Search over strain along [11-20] under uniaxial stress for a target band gap in GaSe (R3m)

The question for this part of the work was at what strain along [11-20] under uniaxial stress the band gap of GaSe (R3m) comes to 1.467 eV, within 0.020 eV. We answered it with r2SCAN calculations in GPAW. Structural relaxation had already been carried out with HSE06+D3 before these values were calculated. The set of settings we were able to run comprises -0.8, 0, +0.8 and +1.6 % and nothing else.

The first run, at -0.8 %, gave 1.591 eV. Since the first result was too high and had come from a setting at the edge of the range, every remaining candidate lay on a single side of it. The search moved to 0 %, and this run gave 1.514 eV. A straight line through the last two runs reaches the target at about +0.49 %. The nearest available setting is +0.8 %, and the run there gave 1.438 eV. With the neighbouring settings 0 % and +0.8 % bracketing the target of 1.467 eV but neither result within the tolerance, the search concluded without success. Of the two, +0.8 % came nearest, at 1.438 eV. Linear interpolation between them gives an estimate of about +0.49 %.

The following table gathers the runs covered so far and keeps them in the order in which they were done.

```
strain (%),band gap (eV)
-0.8,1.591
0,1.514
0.8,1.438
```